### Search for the thickness of a hydrogen-capped film with (110) faces that yields a target ionisation energy in SiGe (zinc blende)

The thickness of a hydrogen-capped film with (110) faces at which the ionisation energy of SiGe (zinc blende) reaches 4.93 eV, within 0.03 eV, is determined from HSE06@PBE calculations performed with GPAW 26.7.0. The crystal structures were not relaxed in these calculations but taken from a prior relaxation with PBE. Calculations were restricted to 4, 6, 7.9 and 9.9 Å.

The first run, at 9.9 Å, gives 4.86 eV. The value from the first run at an extreme setting was found to be too low, which left settings on one side only. 6 Å was taken next and gave 5.08 eV.

Since the target lies between the results at 6 Å and 9.9 Å, a run at 7.9 Å is performed next, yielding 4.93 eV. This result is within the tolerance, so the search was concluded.